A search through crystals of space group P-4m2 for a given bulk modulus

Which of 10 crystals of space group P-4m2 has a bulk modulus of 193 GPa, within 8 GPa? To find out, the bulk modulus is calculated with rev-vdW-DF2 in CP2K, one candidate at a time.

Each candidate's volume per atom has been calculated before, and those values are collected below.

| candidate | volume per atom (Å³) |
|---|---|
| GeC3 | 8.749 |
| SiC3 | 8.058 |
| Zn2SeS | 21.686 |
| SnC3 | 10.507 |
| Hg2SeS | 28.717 |
| GaAlN2 | 11.189 |
| Si2GeSn | 25.044 |
| Cd2SeS | 27.745 |
| GaInN2 | 13.857 |
| Si2GeC | 15.399 |

The choice is guided by a trend seen in earlier results for crystals of space group P-4m2: those with a larger volume per atom mostly have a lower bulk modulus.

1. For SiC3, the first crystal tried, the result is 276 GPa.
2. Since the value is above the target, the search moves to a crystal with a larger volume per atom, namely Si2GeC (15.399 Å³), which gives 114 GPa.
3. On a linear estimate from the last two results, the target lies at a volume per atom near 11.819 Å³. GaAlN2, with 11.189 Å³, is the closest of the remaining crystals and gives 182 GPa.
4. A linear estimate places the target at a volume per atom of around 10.508 Å³, so the next candidate is SnC3, whose volume per atom is 10.507 Å³. It gives 192 GPa.

This result is close enough to the target of 193 GPa, which makes this crystal the one sought.